Tuning the biaxial strain in the (100) plane to reach a chosen mean nearest-neighbour distance for HfPtS4 (P2/m)

We wanted to find the biaxial strain in the (100) plane at which the mean nearest-neighbour distance of HfPtS4 (P2/m) came to 2.456 Å, within 0.001 Å, and answered this with optB86b-vdW calculations in VASP. Calculations were limited to the settings -1, 0, +1 and +2 %.

At 0 %, the first calculation gave 2.451 Å. The result so far was too low. Since stretching a crystal usually moves its atoms apart, the next run used +2 %, which gave 2.460 Å. The linear estimate from the last two runs was about +1.1 %. The closest setting available was +1 %, and it gave 2.456 Å. This was within the tolerance of the target, and the search ended after three runs.